A prescribed volume per atom for LuRe6Sn6 (P6/mmm) and the biaxial strain in the (0001) plane required to reach it

The aim is to find the biaxial strain in the (0001) plane that brings the volume per atom of LuRe6Sn6 (P6/mmm) to 18.6 Å³, within 0.1 Å³. This is done by a sequence of calculations with PET-OMAD-S in UPET. The settings open to calculation are restricted to -2.4, -1.2, 0, +1.2 and +2.4 %.

The starting point is −2.4 %, for which 17.8 Å³ is found.
The value obtained so far is too low. Since stretching a crystal usually gives it more volume, the next run is made at 0 %, which gives 18.4 Å³.
If the last two runs are joined by a straight line, the target is reached at about +0.8 %. The nearest setting that can be used is +1.2 %, where the value is 18.7 Å³.
The deviation from the target of 18.6 Å³ is within the tolerance, so the search stops here, after three runs in all.